## Tuning the lattice parameter c of Mg4HfSiO8 (C2/m) by pressure

Which pressure gives Mg4HfSiO8 (C2/m) a lattice parameter c of 5.93 Å, within 0.01 Å? Runs with r2SCAN in VASP 6.6.1 are used to find it. Runs are available only at 0, 4, 8, 12 and 16 GPa.

Starting at 8 GPa, the calculation gives 5.89 Å. The last result was too low. The next setting was chosen on the side indicated by a known effect. That effect is that pressure usually shortens the lattice parameters. With 0 GPa, the value is 5.96 Å. A straight line through the last two runs reaches the target at about 3.4 GPa. The nearest available setting is 4 GPa. It gives 5.93 Å. This value lies close enough to the target of 5.93 Å. The search is complete.